# Matching a wanted band gap within crystals of three elements

This search looks for a crystal with a band gap of 8.48 eV, within 0.30 eV, among 12 crystals of three elements. Each candidate in turn gets an r2SCAN calculation in GPAW 26.7.0. The crystal structures come from a prior relaxation with PBEsol.

Below, each candidate appears with its known mean atomic mass.

```
candidate,structure,mean atomic mass (u)
Ca3P2O8,R-3m,24
Al2CoCu,Heusler,44
ZrTaC2,P4/mmm,74
NaLi2F3,Immm,16
SrZrO3,cubic perovskite,45
LiNbO3,P4mm,30
CuHgPt2,Heusler,164
Li2CuAs,Heusler,38
PbTiO3,cubic perovskite,61
SrWO4,I4_1/a,56
Al3P2N,I-4m2,26
In3SbAs2,I-4m2,103
```

The search draws on earlier results for crystals of three elements, which show that a higher mean atomic mass mostly comes with a smaller band gap.

First, we calculate Al3P2N and obtain 1.30 eV. Since the value is too low, the next choice is NaLi2F3, with a lower mean atomic mass of 16 u. The calculation returns 8.50 eV. This meets the target of 8.48 eV, and the search stops after two runs.